The question is at which biaxial strain in its plane the mean nearest-neighbour distance of CdF2 (single layer) reaches 2.315 Å, within 0.001 Å. I approached it with PW91 calculations in SIESTA 5.4.2. It should be said that the calculations are restricted to 0, +1, +2 and +3 %.

At 0 %, the calculation gives 2.287 Å. Because stretching a crystal usually moves its atoms apart, and the current value is too low, the appropriate next step is +2 %. The run there gives 2.305 Å. Drawing a straight line through the two most recent points puts the target near +3.1 %, so the next run is at +3 %, the closest setting available, and it yields 2.315 Å. This lies within the tolerance, so the search ends here.